Search for the thickness of a film with (10-10) faces at which AlCo (R-3m) reaches a set net spin moment per atom

At which thickness of a film with (10-10) faces does the net spin moment per atom of AlCo (R-3m) come to 0.43 μB, within 0.01 μB? I settle this with PBEsol calculations in GPAW 26.7.0. The protocol allows runs at 3.9, 4.6, 5.4 and 6.2 Å and at no other settings.

The first run, at 5.4 Å, gives 0.39 μB.
The result falls short of the target. To see which way to move, I make a second run at 3.9 Å, which gives 0.43 μB.
With this the target is met, and I close the search after two runs.